# Setting the lattice parameter a of InAgSO (P3m1) by varying the pressure

The question is which pressure gives InAgSO (P3m1) a lattice parameter a of 3.7888 Å, with a tolerance of 0.0040 Å. PBE calculations in VASP settle it. The choice is limited to 0, 1, 2 and 4 GPa, since calculations are possible at these settings and at no others.

At 4 GPa, the first calculation gives 3.7123 Å. It is known that pressure usually shortens the lattice parameters. Because the current value is too low, the next run used 1 GPa and obtained 3.7665 Å. The last two runs, joined by a straight line, point to about -0.2 GPa. At 0 GPa, the nearest available setting, the result is 3.7868 Å. That result is within the tolerance, and the search stops after three runs.